Among 13 crystals that contain phosphorus, we looked for a minimum direct gap of 0.47 eV, within 0.09 eV. The minimum direct gap was computed with r2SCAN in VASP for one candidate at a time. The crystal structures had been relaxed beforehand with PBEsol. The table gives the mean atomic mass, known beforehand for all candidates.

| candidate | structure | mean atomic mass (u) |
|---|---|---|
| Ga3Sb2P | I-4m2 | 81 |
| InP | zinc blende | 73 |
| Li4PC2N3 | Amm2 | 12 |
| BPO4 | P3_121 | 18 |
| Ga2In2As3P | Pm | 78 |
| Ga3AsP2 | P3m1 | 58 |
| Al4SbAs2P | Pmm2 | 51 |
| Ga5InAs5P | P3m1 | 72 |
| GaP | wurtzite | 50 |
| Li3P | P6_3/mmc | 13 |
| Al7BP8 | R3m | 28 |
| AlIn5P6 | P-4m2 | 66 |
| Al3As2P | P3m1 | 44 |

The choice of candidates followed a trend from earlier results for crystals that contain phosphorus. In these, the minimum direct gap mostly falls as the mean atomic mass rises.

The first candidate is BPO4. Its minimum direct gap is 8.05 eV. The value is too high. The next candidate, Ga3Sb2P, has a higher mean atomic mass of 81 u and gives 0.47 eV. The result lies within the tolerance. This crystal is the one sought for a target of 0.47 eV, found after two runs.